Goal: among 12 crystals that contain mercury, find one with an elastic constant C12 of 16 GPa (tolerance 2 GPa). Each candidate is calculated separately in SevenNet at the SevenNet-l3i5+D3(BJ) level.

Earlier calculations give the mean nearest-neighbour distance of each candidate:

| candidate | structure | mean nearest-neighbour distance (Å) |
|---|---|---|
| Ba2HgB2O6 | R-3m | 1.7419 |
| Cd3Hg3Se5S | P3m1 | 2.6389 |
| Zn3HgTe4 | P3m1 | 2.6677 |
| MgZn3HgS5 | R3m | 2.3636 |
| HgPb2I6 | P3m1 | 3.1738 |
| ZnHgTeSe | R3m | 2.5576 |
| ZnHgSeS | R3m | 2.4543 |
| Zn2Cd5HgSe8 | P3m1 | 2.5901 |
| CdHgS2 | P3m1 | 2.5501 |
| HgBr | I4/mmm | 2.6033 |
| BaHgAsF | P4/nmm | 2.7534 |
| MgHgS2 | P3m1 | 2.4727 |

Guide for the choice: in earlier results for crystals that contain mercury, a larger mean nearest-neighbour distance mostly comes with a lower elastic constant C12.

For Zn2Cd5HgSe8, taken first, the elastic constant C12 is 44 GPa. The result is above target. Next comes BaHgAsF, whose mean nearest-neighbour distance is larger at 2.7534 Å, and it gives 43 GPa. To bring the value down, HgPb2I6 is chosen (mean nearest-neighbour distance 3.1738 Å, larger). Result: 17 GPa. The value for HgPb2I6, 17 GPa, meets the target.